# Worked exercise: finding the pressure that gives Mg2ZnSnO4 (I4mm) a chosen density

The task is to find the pressure that brings the density of Mg2ZnSnO4 (I4mm) to 5.36 g/cm³, within 0.01 g/cm³. Each run is a calculation with PBEsol in SIESTA. Runs are possible only at the settings 0, 2, 4 and 6 GPa.

Start with a run at 0 GPa. This gives 5.25 g/cm³.

We have a value that is too low. It is known that pressure raises the density. That points the search toward 2 GPa. With 2 GPa we obtain 5.37 g/cm³.

That is close enough to 5.36 g/cm³. No further run is needed.